At which pressure does the band gap of BaF2 (fluorite) reach 9.257 eV, within 0.020 eV? Answered by HSE06@PBE calculations in GPAW. The input structures are PBEsol relaxed structures. The settings are limited to 0, 2, 4, 6 and 8 GPa.

Beginning at 8 GPa: 9.343 eV.
Too high at the first run, which used the outermost setting. The next run therefore uses 4 GPa and gives 9.173 eV.
A straight line through the last two runs reaches the target near 6.0 GPa. The nearest available setting is 6 GPa, which gives 9.261 eV.
The target of 9.257 eV is met within tolerance, so the search stops here.